There are 10 crystals that contain manganese to choose from. We look for one with a band gap of 2.2 eV, within 0.1 eV, calculating one candidate at a time with HSEsol in VASP. A separate relaxation with r2SCAN supplied the crystal structures. The candidates and their known mean atomic masses appear in the table.

\begin{tabular}{lr}
\hline
candidate & mean atomic mass (u) \\
\hline
MnCu2GeS4 (Pmn2\_1) & 47.86 \\
Mn3MoO6 (R-3) & 35.68 \\
Mn3TeO6 (R-3) & 38.84 \\
MnH4Cl2O2 (C2/m) & 17.99 \\
Na2MnO3 (C2/m) & 24.82 \\
TiMnO3 (R-3) & 30.16 \\
MnGeO3 (R3c) & 35.11 \\
MnCuO2 (P-1) & 37.62 \\
Ba2MnTeO6 (Fm-3m) & 55.32 \\
MnCu2SiS4 (Pmn2\_1) & 42.29 \\
\hline
\end{tabular}

Among crystals that contain manganese, a higher mean atomic mass has in earlier results mostly gone together with a smaller band gap. The search draws on this tendency. The first candidate is TiMnO3. Its band gap comes out as 3.1 eV. This is too high, so a crystal with a higher mean atomic mass comes next. It is Mn3TeO6, with a mean atomic mass of 38.84 u, and it gives 1.9 eV. Through the two latest results we draw a straight line, which meets the target near a mean atomic mass of 36.67 u. We take MnCuO2, with 37.62 u, and obtain 2.0 eV. Too low a result points to a crystal with a lower mean atomic mass. The choice is Mn3MoO6, with 35.68 u. It yields 1.2 eV. With Mn3MoO6, the search moves away from the target. The mean atomic mass clearly does not account for everything. We proceed nonetheless. The next candidate, MnGeO3, has a lower mean atomic mass of 35.11 u, since the last result was too low. It gives 2.2 eV. The result falls within the tolerance around the target. This crystal is therefore the one looked for, found after five runs.